The task: find the biaxial strain in the (0001) plane at which HfSeS (P3m1) has a minimum direct gap of 1.36 eV, give or take 0.01 eV. Calculations with r2SCAN+D3(BJ), run in VASP, will answer it. For this question, the allowed settings are -1.5, 0, +1.5 and +3 %. A run at any other setting is not possible.

The first calculation, at -1.5 %, gives 1.27 eV.

Because we started at an extreme setting and the result was too low, there is only one direction left to go. Next comes +1.5 %, which gives 1.45 eV.

A straight line through the last two runs reaches the target at about 0.0 %. The nearest available setting is 0 %, which gives 1.36 eV.

This result is close enough to the target of 1.36 eV, and the search stops here after three runs.